The aim is to find the pressure at which CsF (rock salt) has a minimum direct gap of 5.51 eV, to within 0.01 eV. I use PBEsol in Quantum ESPRESSO 7.5. Available settings: 0, 1, 2 and 3 GPa. Calculations at other settings are not possible.

I start at 0 GPa and obtain 5.64 eV. My first run used the setting at one end of the range, and its result came out too high. That leaves only settings on one side, so I ran 1 GPa next, which gives 5.57 eV. From a straight line through the last two points, the target lies at roughly 1.9 GPa. I use 2 GPa and get 5.51 eV. The value is close enough to 5.51 eV, so I end the search after three runs.